The task is to find the share of Cl replaced by Br at which Cs2InBiCl6 (Fm-3m) has a volume per atom of 41.172 Å³, within 0.300 Å³. I use PBE in Quantum ESPRESSO 7.5 for the calculations. I can only run the calculations at 0, 16.7, 66.7, 83.3 and 100 %, so the answer must be picked from these settings.

I begin with 83.3 %, which yields 42.004 Å³. This is too high, and one run does not tell me which way to go. So I make a second run at 16.7 %, which gives 39.099 Å³. According to a linear estimate from the last two runs, about 64 % should hit the target. The nearest available choice is 66.7 %. It yields 41.170 Å³. That meets the target: at 66.7 %, the result is 41.170 Å³, after three runs in total.